Calculations with LDA, run in ABINIT, are used to locate the pressure at which the mean nearest-neighbour distance of ZrH2 (I4/mmm) comes to 2.0146 Å, with a tolerance of 0.0030 Å. Calculations are available at 0, 5, 10 and 15 GPa and at no other settings.

We begin at 15 GPa, where the calculation yields 1.9978 Å. It is known that pressure usually brings the atoms closer together. Given a value that is too low, the search turns to 10 GPa, where the result is 2.0142 Å. With this result inside the tolerance, the search stops here, having taken two runs.